Adjusting pressure to obtain a given reflectance at 589 nm for TiIr (CsCl type)

This section determines the pressure at which TiIr (CsCl type) attains a reflectance at 589 nm of 44.76 %, within 0.05 %, using PBEsol calculations carried out in VASP. Calculations are available at 0, 4, 8 and 12 GPa and at no other settings.

Starting at 0 GPa gives a value of 45.83 %. The first run was placed at one end of the range of settings, and its result came out too high. Only settings on one side are left to try, so the search moves to 8 GPa, which gives 44.94 %. Since the value moved towards the target without getting there, 12 GPa, further in the same direction, is tried next and gives 44.76 %. This meets the target: at 12 GPa, the value is 44.76 %, after three runs in total.